We look for the strain along [111] under uniaxial stress at which C (diamond) has a transverse strain of 0.132 %. A deviation of up to 0.010 % is accepted. The calculations use PBEsol in ABINIT 10.8.3. Runs can be carried out at -2.4, -1.2, +1.2 and +2.4 % and at no other settings.

At -1.2 %, the first run gives 0.066 %. The current value is too low. From physics, a crystal that is stretched in one direction usually shrinks across it. The search therefore moves to -2.4 %. This run gives 0.138 %. This value is close enough to 0.132 %. The search ends after two runs. By interpolation, the setting for exactly 0.132 % is about -2.30 %.